**Tuning the minimum optical phonon frequency of Ag (hcp) through the biaxial strain in the (0001) plane**

Using CP2K 2026.2 at the PBE+D3(BJ) level, I search for the biaxial strain in the (0001) plane that brings the minimum optical phonon frequency of Ag (hcp) to 74 cm⁻¹, with a tolerance of 1 cm⁻¹. Only the settings -1.5, 0, +1.5 and +3 % could be computed, so the answer has to be chosen from among them.

At +3 %, the first calculation yields 80 cm⁻¹.

I began at an extreme of the setting range and obtained a value above the target. That left settings on one side only, and I continued with 0 %, which yielded 75 cm⁻¹. This matches the target of 74 cm⁻¹ within the tolerance, so I stopped the search after two runs.